The bulk modulus of crystals of the Cu3Au type that contain copper: a targeted search

We look for a crystal among 9 crystals of the Cu3Au type that contain copper whose bulk modulus is 106.23 GPa, to within 3.00 GPa. Each candidate is calculated separately with r2SCAN, using the unnamed plane-wave code.

Previous calculations provide the volume per atom of all candidates, and we summarise them in the table that follows.

```
candidate	volume per atom (Å³)
AlCu3	12.075
Cd3Cu	18.325
Cu3Ag	12.938
Li3Cu	15.122
Cu3Au	13.010
Cu3Pt	12.507
Al3Cu	14.677
CoCu3	11.566
CuAg3	15.886
```

To guide the choice, we rely on a trend seen in earlier results for crystals of the Cu3Au type that contain copper: where the volume per atom is larger, the bulk modulus is mostly lower.

1. Run 1: Li3Cu, which gives 26.93 GPa.
2. We are below the target and go to a smaller volume per atom: the calculation for CoCu3, with a volume per atom of 11.566 Å³, yields 160.71 GPa.
3. Joining the two latest results by a straight line, we expect the target near a volume per atom of 13.014 Å³. We take Cu3Au, whose volume per atom of 13.010 Å³ is nearest, and obtain 161.45 GPa.
4. Contrary to the rule of thumb, Cu3Au took us further from the target. The volume per atom evidently does not decide everything, and the search goes on. We are above the target and go to a larger volume per atom: the calculation for Al3Cu, with a volume per atom of 14.677 Å³, yields 105.87 GPa.

This crystal is therefore the one we were looking for, and the search ends after four runs.